Here is the question. At which biaxial strain in the (100) plane does the maximum zone-centre phonon frequency without LO shift of ZnCdO2 (P4/mmm) reach 452.23 cm⁻¹, within 3.00 cm⁻¹? We answer it with PBEsol calculations in VASP. Nothing between the listed points is computed. The available settings are 0, +1.2, +2.4 and +3.6 %.

Start with 0 %. The value comes out at 478.72 cm⁻¹. With the extreme setting yielding an excessive value in the first run, the remaining candidates all lie on a single side. The subsequent calculation at +1.2 % returns 450.79 cm⁻¹. This is close enough to 452.23 cm⁻¹. We are done, after two runs.